# Locating a prescribed change in volume per atom within point defects in crystals that contain mercury

The task is to find a crystal with a change in volume per atom of 0.9 %, within 0.2 %, among 14 point defects in crystals that contain mercury. Each candidate is calculated separately with PBE in GPAW.

The following table gives the distance to the site's neighbours of the candidates. The values come from earlier calculations.

| candidate | crystal structure | defect | mean distance to neighbours (Å) |
|---|---|---|---|
| Cd5HgTe3S3 | P3m1 | P-doped, cell of 36 atoms | 2.5090 |
| CdHgSeS | R3m | 25% As | 2.6099 |
| ZnCdHgS3 | P3m1 | 16.7% Ag | 2.5196 |
| Zn2Hg2SeS3 | P3m1 | In-doped, cell of 48 atoms | 2.6369 |
| MgHgSe2 | P3m1 | 25% Sb | 2.8500 |
| HgCdTe2 | P3m1 | 25% Al | 2.7036 |
| LiHgP | R3m | 12.5% Se, +3% biaxial strain in the (111) plane | 2.8499 |
| Zn2HgSeS2 | P3m1 | Au-doped, cell of 36 atoms | 2.5702 |
| ZnHgSeS | R3m | 25% Au, +3% biaxial strain in the (0001) plane | 2.5732 |
| Zn4Hg4SeS7 | P3m1 | 14.3% Bi | 2.9341 |
| HgZnTe2 | P-4m2 | 25% Bi | 2.8083 |
| SrHg2Si2 | Imm2 | 12.5% Al, −1.2% biaxial strain in the (001) plane | 2.6351 |
| Cu2HgSiSe4 | I-4 | Bi-doped, cell of 32 atoms | 2.7672 |
| MgZn2HgSe4 | Pmm2 | S-doped, cell of 32 atoms | 2.4969 |

The choice is guided by a trend seen in earlier results for point defects in crystals that contain mercury. In these, the change in volume per atom is mostly larger where the distance to the site's neighbours is larger.

1. The first candidate is CdHgSeS with 25% As. Its change in volume per atom comes out as -0.4 %.
2. This is too low, so a crystal with a larger distance to the site's neighbours comes next. It is In-doped Zn2Hg2SeS3, with a distance to the site's neighbours of 2.6369 Å, and it gives 1.6 %.
3. The straight line through the previous two results points to a distance to the site's neighbours of about 2.6275 Å. The nearest candidate left is SrHg2Si2 with 12.5% Al, whose distance to the site's neighbours is 2.6351 Å. The result is 0.9 %.

The result for SrHg2Si2 with 12.5% Al, 0.9 %, meets the target. In total, three runs were needed.